Target shear modulus among crystals that contain germanium

This search looked among 9 crystals that contain germanium for one with a shear modulus of 58 GPa, within 5 GPa, calculating one candidate after another with PET-MAD-S 1.6 in UPET. Values of the volume per atom from earlier calculations are given below for all candidates.

| candidate | volume per atom (Å³) |
|---|---|
| TiGe (P6_3/mmc) | 21.8 |
| Ge5SnN8 (F-43m) | 10.4 |
| TaNbW2Si6Ge2 (Pc) | 14.3 |
| Ge2Pb9C (P3m1) | 34.4 |
| GeSnTeSe (P4/mmm) | 27.3 |
| GeSn2C (P-4m2) | 21.8 |
| Si4Ge3C (P-43m) | 18.0 |
| ZnGeTe2 (R-3m) | 25.0 |
| PdIrGe (P4/nmm) | 15.7 |

Among crystals that contain germanium, earlier results had shown that the shear modulus was mostly lower where the volume per atom was larger. The candidates were picked with this in mind.

1. TiGe came first and gave a shear modulus of 31 GPa.
2. The result was too low. Next came PdIrGe, with a smaller volume per atom of 15.7 Å³, which gave 45 GPa.
3. This was too low, so a crystal with a smaller volume per atom came next: TaNbW2Si6Ge2, whose volume per atom was 14.3 Å³. It gave 147 GPa.

The search ended without a match. From the results so far and the rule that guided the search, the wanted crystal was expected to have a volume per atom between 14.3 Å³ and 15.7 Å³, but none of the untried candidates fell in that range. The closest result was that of PdIrGe, at 45 GPa.